This search examines 11 films that contain bromine for a minimum direct gap of 1.4 eV, with a tolerance of 0.1 eV. Each candidate is calculated individually with PBE, using Quantum ESPRESSO. The mean nearest-neighbour distance of each candidate is known from earlier calculations and is listed below.

| candidate | crystal structure | film | mean nearest-neighbour distance (Å) |
|---|---|---|---|
| CuBr(110) | zinc blende | 6.1 Å | 2.38 |
| Na5Br4Cl(100) | I4/mmm | 6.3 Å | 2.91 |
| K2PtBr6(111) | Fm-3m | 12.2 Å | 2.74 |
| Cs2BrCl(010) | C2/m | 5.1 Å | 3.36 |
| SrCaBr4(11-20) | R-3m | 7.8 Å | 3.04 |
| Cd3Br2F4(111) | – | 10 Å, Br at the surface | 2.46 |
| ZnHgBiBr(11-20) | P3m1 | 9.4 Å | 2.69 |
| NaBr(001) | rock salt | 12.1 Å | 2.98 |
| CuTe2Br(010) | P2_1/c | 9.6 Å | 2.51 |
| CsCdBr3(10-10) | P6_3/mmc | 13.7 Å | 3.01 |
| Ag2IBr(100) | P4/nmm | 4.3 Å | 2.72 |

For films that contain bromine, earlier results indicate that the minimum direct gap is mostly larger where the mean nearest-neighbour distance is larger. This trend is used to choose the next candidate.

The first candidate is Cd3Br2F4(111), with a calculated minimum direct gap of 2.0 eV. This is too high, so a crystal with a smaller mean nearest-neighbour distance is taken next. The choice is CuBr(110), with a mean nearest-neighbour distance of 2.38 Å, and it gives 1.4 eV. This result matches the target within the tolerance, so the crystal is the one being looked for. The search required two runs.